### Single layers selected by electron affinity

This section identifies which of 11 single layers has an electron affinity of 4.5 eV, within 0.1 eV. The electron affinity is calculated for one candidate at a time with optB88-vdW in VASP 6.6.1. All structures had been relaxed with PBE+D3(BJ) prior to the calculations reported here.

The band gap of every candidate is known from earlier calculations and is given in the following table.

```
candidate  band gap (eV)
SnPbI6             0.735
GaS                2.499
Bi2Te3             1.067
Sb2Se3             0.624
BiIO               1.560
WS2                1.934
WSe2               1.633
BiSbTe3            0.875
InSe               1.583
WMoTe2Se2          1.303
CdI2               2.342
```

In earlier work on single layers, crystals with a larger band gap were mostly found to have a smaller electron affinity. The search uses this tendency to select candidates.

Calculated first, GaS has an electron affinity of 4.1 eV. The value lies below the target. The search therefore moves to WS2, with a smaller band gap of 1.934 eV, and obtains 4.0 eV. The result for WS2 moved away from the target, contrary to the rule of thumb, so the band gap does not determine the outcome alone. The search continues. Since the result is too low, WMoTe2Se2 is chosen next for its smaller band gap (1.303 eV). Its calculation yields 3.8 eV. Contrary to the guide, the result for WMoTe2Se2 lies further from the target. The band gap alone does not decide the outcome, so the search proceeds. A result below the target calls for a crystal with a smaller band gap. The next candidate, SnPbI6 (0.735 eV), gives 5.6 eV. Following a straight line through the two most recent results leads to a band gap near 1.082 eV. The next candidate is therefore Bi2Te3, at 1.067 eV, giving 4.5 eV. The result matches the target of 4.5 eV within the tolerance, so this is the crystal that was looked for.